The question is at which biaxial strain in the (100) plane the volume per atom of Nb2Co7 (C2/m) reaches 12.27 Å³, within 0.01 Å³. I answered it with MACE-MPA-0 calculations in MACE. I can only run the calculations at -1.6, -0.8, 0, +0.8 and +1.6 %, so the answer has to come from one of those settings.

My first run was at -1.6 %, which gives 12.10 Å³. The current value is too low. I went to -0.8 % because stretching a crystal usually gives it more volume, and that run returned 12.18 Å³. From a linear estimate on the last two runs, the target should be at about +0.10 %. I went with 0 %, the nearest option, and it gives 12.26 Å³. That is within the tolerance, so I stopped there.